The mean nearest-neighbour distance of NaMnPO4 (Pnma) is to reach 1.7503 Å within 0.0020 Å. The biaxial strain in the (010) plane needed is found by calculations with PBEsol in Quantum ESPRESSO 7.5. Of all settings, only -3, -1.5, 0, +1.5 and +3 % can be used for runs.

First run at +3 % gives 1.7586 Å. The result is too high, and stretching a crystal usually moves its atoms apart. The search therefore continues with +1.5 %, giving 1.7512 Å. That matches 1.7503 Å within tolerance, and the search stops here, after two runs.